**Which value of the strain along [001] under uniaxial stress brings BeBr2 (Ibam) to the wanted density**

I wanted to find the strain along [001] under uniaxial stress at which BeBr2 (Ibam) has a density of 3.465 g/cm³ (tolerance 0.007 g/cm³), so I ran UPET 0.3.1 with PET-MAD-S 1.6+D3(BJ) at several settings. The settings available to me are -3, -1.5, 0, +1.5 and +3 %, and nothing in between.

At −3 %, the first result was 3.591 g/cm³. The value so far was too high. Since stretching a crystal usually lowers its density, I knew which side to go to, and the next run at 0 % gave 3.517 g/cm³.

The last two runs, joined by a straight line, point to about +2.1 %. I went with +1.5 %, the closest I could do, which gave 3.486 g/cm³. From a linear estimate based on the last two results, the target should lie near +2.5 %. I ran the closest available setting, +3 %, and got 3.451 g/cm³. I ended without a setting that works. +1.5 % and +3 % are adjacent settings whose results bracket 3.465 g/cm³, yet both miss the tolerance. +3 % comes closest at 3.451 g/cm³, and interpolating linearly puts the target near +2.4 %.

Here is the full list of runs, in the order I ran them.

| strain (%) | density (g/cm³) |
|---|---|
| −3 | 3.591 |
| 0 | 3.517 |
| 1.5 | 3.486 |
| 3 | 3.451 |